Selecting from crystals of space group Cm that contain selenium by band gap

The task is to find which of 8 crystals of space group Cm that contain selenium has a band gap of 0.90 eV, within 0.02 eV. The band gap is calculated for one candidate at a time, with mBJ in VASP 6.6.1. Before these calculations, all structures were relaxed with PBE+D3(BJ). The mean atomic mass is known for all candidates. The table lists it.

| candidate | mean atomic mass (u) |
|---|---|
| InBi2SbTe3Se3 | 127.4 |
| InBi2SbTeSe5 | 117.7 |
| W4Se7S | 110.0 |
| Sn3Se2S4 | 71.4 |
| InBi2SbSe6 | 112.8 |
| InBi2SbTe4Se2 | 132.3 |
| WMoSe2S2 | 83.6 |
| W2MoSe3S3 | 88.5 |

For crystals of space group Cm that contain selenium, earlier results link mean atomic mass and band gap. A higher value of one mostly comes with a lower value of the other. The choice of candidates follows this. A first calculation for WMoSe2S2 yields a band gap of 0.93 eV. The result is too high. So the search turns to a higher mean atomic mass. The choice is W2MoSe3S3, at 88.5 u. Its result is 1.03 eV. The result for W2MoSe3S3 departs from the expected trend. The mean atomic mass does not account for everything. Further candidates follow. Since the result is too high, InBi2SbSe6 comes next. Its mean atomic mass of 112.8 u is higher. The calculation gives 0.90 eV. The tolerance is met. The search ends after three runs.